The goal is an in-plane stress of 5.861 GPa for KTaO3 (cubic perovskite), within 0.800 GPa. The setting varied is the biaxial strain in the (001) plane. Calculations use SevenNet-l3i5 in SevenNet. Calculations are restricted to the settings -2, -1, +1 and +2 %.

The starting setting is +2 %. The calculated value there is 8.239 GPa. The current value is too high. It is known that more stretching needs more tensile stress. The search therefore moves to -1 %, which gives -4.804 GPa.

Fitting a straight line to the last two runs gives an estimate of +1.5 %. The run is made at +1 %, the nearest available setting. The result is 4.332 GPa. Between +1 % and +2 % there is no further setting to try. The target of 5.861 GPa falls between their two results, but both miss the tolerance. The best available setting is +1 %, which gives 4.332 GPa. A linear estimate puts the target at roughly +1.4 %.